**A target effective electron mass among crystals of three elements**

Let's search 11 crystals of three elements for one whose effective electron mass comes to 0.35 mₑ, within 0.02 mₑ, calculating one candidate at a time with PBE in GPAW.

So we start from what earlier calculations give for the band gap of each candidate:

```
candidate	structure	band gap (eV)
SrCaH4	Pmn2_1	2.97
NbGaC2	R3m	0.45
Al2InSb3	I-4m2	0.61
Zr2GeO6	C2	4.46
Ba2MgF6	P-3m1	5.18
Rb2PtI6	Fm-3m	0.47
GaB3P4	P-43m	0.34
Al8Sb3As5	Cm	0.67
RbAgI2	P-3m1	2.15
SiGeO4	P-6m2	3.96
CaPb3Se4	Pm-3m	0.39
```

Earlier results for crystals of three elements show that those with a larger band gap mostly have a larger effective electron mass, so we use that to choose.

1. First up is Rb2PtI6, at 0.38 mₑ.
2. The value is too high. A crystal with a smaller band gap is taken next, GaB3P4 (0.34 eV), and gives 0.25 mₑ.
3. This undershoots. The search turns to NbGaC2, whose band gap is larger at 0.45 eV. The result is 0.34 mₑ.

That matches 0.35 mₑ, so the search ends here after three runs.